The aim is to find the share of Sc replaced by Ga at which the lattice parameter a of ScN (rock salt) reaches 4.330 Å, within 0.010 Å. Calculations with PET-OMAD-S in UPET answer this. Runs could be carried out at 0, 25, 50, 75 and 100 % and at no other setting.

The first run, at 25 %, gives 4.420 Å. Since the value is too high and one run gives no direction, the next run is at 50 %. It yields 4.371 Å. Drawing a straight line through the last two points places the target near 71 %. At 75 %, the nearest setting, the result is 4.307 Å. The settings 50 % and 75 % are adjacent in the available range. The target, 4.330 Å, falls between their results. Neither result is within the tolerance, so no setting meets the target. The nearest result comes from 75 % and is 4.307 Å. Linear interpolation between the two places the target at about 66 %.